Here the question is which of 10 crystals of space group Imm2 reaches a minimum direct gap of 1.87 eV, give or take 0.07 eV. The minimum direct gap is computed for one candidate at a time, with SCAN in GPAW 26.7.0. The structures were not relaxed with the method used for these calculations. They come from an earlier relaxation with r2SCAN.

We already have the mean atomic mass for each crystal, as follows.

| candidate | mean atomic mass (u) |
|---|---|
| Al2InSbAs2 | 73.4 |
| Al2GaAs3 | 58.1 |
| YScInN3 | 48.5 |
| ZrSi2Ge2C | 50.8 |
| Ti2SiSnO8 | 30.9 |
| SiGe2SnO8 | 35.0 |
| YScAlN3 | 33.8 |
| Ga2InAs2P | 72.5 |
| AlGaInAs3 | 72.7 |
| Hf2SiSnO8 | 52.6 |

Earlier results for crystals of space group Imm2 show that those with a higher mean atomic mass mostly have a smaller minimum direct gap, and we use this to guide the choice.

1. The search begins with SiGe2SnO8, for which the minimum direct gap is 2.47 eV.
2. The result lies above the target, so we pick YScInN3, whose mean atomic mass of 48.5 u is higher. Its result is 1.99 eV.
3. We next take Hf2SiSnO8, whose mean atomic mass of 52.6 u is closest to the linear estimate of 51.9 u from the last two results. It gives 3.23 eV.
4. The result for Hf2SiSnO8 moved away from the target, against the rule of thumb, so the mean atomic mass is not the only factor. We continue the search. Since the result is above the target, the next candidate should have a higher mean atomic mass. We choose Al2InSbAs2 (73.4 u), which gives 0.68 eV.
5. The value is too low. Al2GaAs3, whose mean atomic mass is lower at 58.1 u, comes next and gives 1.86 eV.

With this result inside the tolerance, the search stops here, after five runs.